### Finding a target density of states near the Fermi level among films with (10-10) faces

Among 14 films with (10-10) faces, the search looks for one with a density of states near the Fermi level of 0.43 states/eV per atom (within 0.03 states/eV per atom). Each candidate is calculated separately with PBEsol in GPAW 26.7.0. Earlier calculations give the mean nearest-neighbour distance for every candidate, as shown in the following table.

```
candidate        crystal structure                     film  mean nearest-neighbour distance (Å)
Li5Al4(10-10)                P-3m1                    3.8 Å                                 2.67
TaCu2Sn(10-10)                   –   7 Å, Ta at the surface                                 2.49
Ti2CO(10-10)                  R-3m                    5.2 Å                                 1.96
Ti2NbAl3(10-10)              P-3m1                    7.8 Å                                 2.65
Nb2CN(10-10)                 P-3m1                    5.2 Å                                 2.12
NiTe2(10-10)                     –  10 Å, Te at the surface                                 2.50
CoSn(10-10)                 P6/mmm                    7.5 Å                                 2.52
AuPt(10-10)                   R-3m                    4.1 Å                                 2.69
CrFeTe2(10-10)               P-3m1                    6.9 Å                                 2.58
Hf(10-10)                      hcp                    8.2 Å                                 3.04
Au3TeS2(10-10)                   –  10 Å, Te at the surface                                 2.42
Fe2Si(10-10)                 P-3m1                   10.1 Å                                 2.34
Ag2F(10-10)              CdI2 type                   10.2 Å                                 2.36
FeGe(10-10)                 P6/mmm                   15.6 Å                                 2.42
```

Within films with (10-10) faces, previous results show a link between the two properties: a larger mean nearest-neighbour distance mostly means a higher density of states near the Fermi level. The next candidate is chosen with this in mind.

The first candidate is Au3TeS2(10-10), and its density of states near the Fermi level comes out as 0.87 states/eV per atom. The last result is too high, so a crystal with a smaller mean nearest-neighbour distance is next: Nb2CN(10-10), whose mean nearest-neighbour distance is 2.12 Å. It gives 0.43 states/eV per atom. This crystal fits the search, and no further candidates are needed.